Matching a set surface energy across films with (001) faces that contain tellurium

The question is which of 13 films with (001) faces that contain tellurium has a surface energy of 0.19 J/m², within 0.04 J/m². The surface energy is calculated for one candidate at a time with PET-MAD-S 1.6 in UPET 0.3.1. Earlier calculations give the mean nearest-neighbour distance of each candidate. The table lists these values.

```json
[
  {"candidate": "SnTe(001)", "crystal structure": "rock salt", "film": "12.6 Å", "mean nearest-neighbour distance (Å)": 2.955},
  {"candidate": "PdSbTe(001)", "crystal structure": "P2_13", "film": "13.3 Å", "mean nearest-neighbour distance (Å)": 2.686},
  {"candidate": "IrTe2(001)", "crystal structure": "Pa-3", "film": "13.1 Å", "mean nearest-neighbour distance (Å)": 2.627},
  {"candidate": "La2BiTe(001)", "crystal structure": "I4_1/amd", "film": "9.7 Å", "mean nearest-neighbour distance (Å)": 3.216},
  {"candidate": "SrTe2(001)", "crystal structure": "Pa-3", "film": "4.0 Å", "mean nearest-neighbour distance (Å)": 2.937},
  {"candidate": "PtBiTe(001)", "crystal structure": "P2_13", "film": "10.2 Å", "mean nearest-neighbour distance (Å)": 2.711},
  {"candidate": "RuTe2(001)", "crystal structure": "Pa-3", "film": "12.8 Å", "mean nearest-neighbour distance (Å)": 2.604},
  {"candidate": "Cs2Te(001)", "crystal structure": "Pnma", "film": "22.8 Å", "mean nearest-neighbour distance (Å)": 3.749},
  {"candidate": "Rh3Te4(001)", "crystal structure": "C2/m", "film": "17.8 Å", "mean nearest-neighbour distance (Å)": 2.614},
  {"candidate": "Ru2Sb2TeS(001)", "crystal structure": "P2_1", "film": "12.0 Å", "mean nearest-neighbour distance (Å)": 2.456},
  {"candidate": "LaTe(001)", "crystal structure": "rock salt", "film": "12.8 Å", "mean nearest-neighbour distance (Å)": 3.192},
  {"candidate": "Pb4TeSe2S(001)", "crystal structure": "C2/m", "film": "14.2 Å", "mean nearest-neighbour distance (Å)": 2.838},
  {"candidate": "FeTe2(001)", "crystal structure": "Pnnm", "film": "9.7 Å", "mean nearest-neighbour distance (Å)": 2.478}
]
```

The choice of candidate follows a rule for films with (001) faces that contain tellurium. In earlier results, a larger mean nearest-neighbour distance mostly came with a lower surface energy.

The search starts with Rh3Te4(001). The result is 1.12 J/m². The value is too high. The search moves to a larger mean nearest-neighbour distance. For La2BiTe(001), with 3.216 Å, the result is 0.50 J/m². This is above the target. The next candidate should have a larger mean nearest-neighbour distance. The choice is Cs2Te(001) (3.749 Å), which gives 0.20 J/m². This crystal is the one that was looked for.